Among 15 crystals of three elements, one with a mean nearest-neighbour distance of 2.2092 Å, within 0.0400 Å, is sought. Each candidate gets its own r2SCAN+rVV10 calculation in VASP.

Known mean atomic mass of each candidate:

| candidate | structure | mean atomic mass (u) |
|---|---|---|
| Ga4TeSe3 | P3m1 | 80 |
| GeBi2Te4 | R-3m | 143 |
| Al2GaAs3 | Imm2 | 58 |
| AlBN2 | P3m1 | 16 |
| GaAlP2 | R3m | 40 |
| PtTeO | P3m1 | 113 |
| Mo3SnSe8 | P-6m2 | 87 |
| AlIn3Sb4 | P3m1 | 107 |
| TiPtS4 | P-3m1 | 62 |
| Cd2TeSe | P4/nmm | 108 |
| CdSnO2 | Pmn2_1 | 66 |
| ZrHfO4 | I-4m2 | 56 |
| Re2Cl5O4 | P1 | 56 |
| AlCuO2 | R-3m | 31 |
| MgZrN2 | R-3m | 36 |

Among crystals of three elements, a higher mean atomic mass has mostly gone with a larger mean nearest-neighbour distance in earlier results, so that guides which candidate to try.

1. Starting with PtTeO: 2.4071 Å.
2. That is too high, so the next candidate should have a lower mean atomic mass: Mo3SnSe8, with 87 u, which gives 2.5829 Å.
3. The result for Mo3SnSe8 moved away from the target, against the rule of thumb, so the mean atomic mass is not all that counts. The search goes on. Since the value is too high, ZrHfO4 is tried next for its lower mean atomic mass of 56 u. It gives 2.0591 Å.
4. A straight line through the last two results puts the target at a mean atomic mass of about 65 u. Of those left, CdSnO2 comes nearest (66 u) and gives 2.2468 Å.

Found after four runs: this crystal is within the tolerance of the target value.